Here the lattice parameter c of Al3Ni2 (R-3m) should come out at 30.93 Å, within 0.01 Å. The unknown is the share of Ni replaced by Pd. We search for it with PET-MAD-S 1.6 runs in UPET. We can only run the calculations at 0, 7.14, 12.5 and 25 %.

The first run is at 25 %. It gives 31.01 Å.

Starting at an extreme setting gave a value that was too high. Only one direction is now open. The next run uses 7.14 % and returns 30.93 Å.

The result falls within the tolerance. No further runs are needed.